This section searches for the biaxial strain in the (100) plane that gives Mg6ZnO7 (C2/m) an in-plane stress of 2.2 GPa, within 0.4 GPa, using PBEsol in VASP. Calculations are available only at the following settings: -1, -0.5, +0.5 and +1 %.

The first run, at -0.5 %, gives -1.9 GPa. The next run uses +1 %. It was chosen because the value so far is too low and because more stretching needs more tensile stress. The result is 3.7 GPa.

The linear estimate from the last two runs is about +0.60 %, so the next run is at +0.5 %, the nearest available setting. It gives 1.9 GPa. Since this is close enough to 2.2 GPa, within the tolerance, no further runs are needed. The search took three runs in total.